# Finding the pressure that gives GaAs (Pa-3) a target mean nearest-neighbour distance

The task is to find the pressure that puts the mean nearest-neighbour distance of GaAs (Pa-3) at 2.4054 Å, with a tolerance of 0.0010 Å. We calculate with PET-OMAD-S, using UPET. The available settings are 0, 1.5, 3 and 6 GPa. There are no runs at any other setting.

First run, at 0 GPa: 2.4306 Å.

The value so far is too high. Since pressure usually brings the atoms closer together, the next setting to try is 1.5 GPa, on the side that this points to. It gives 2.4236 Å.

On a straight line through the last two results, the target sits at about 5.4 GPa. At 6 GPa, the nearest setting, we get 2.4059 Å.

Inside the tolerance. The search finishes after three runs.